CoRuSi4 (R-3m): setting the mean nearest-neighbour distance by adjusting the pressure

To find the pressure at which CoRuSi4 (R-3m) has a mean nearest-neighbour distance of 2.2976 Å (within 0.0010 Å), I did a series of r2SCAN runs with VASP 6.6.1. I should mention that I'm limited to 0, 1.5, 3 and 6 GPa, and runs at any other setting aren't possible.

To begin with I did a run at 0 GPa and got 2.3040 Å. So far the value had come out too high. As pressure usually brings the atoms closer together, the sensible next step was 1.5 GPa, and that run gave 2.2980 Å. That falls within the tolerance, so no further runs were needed.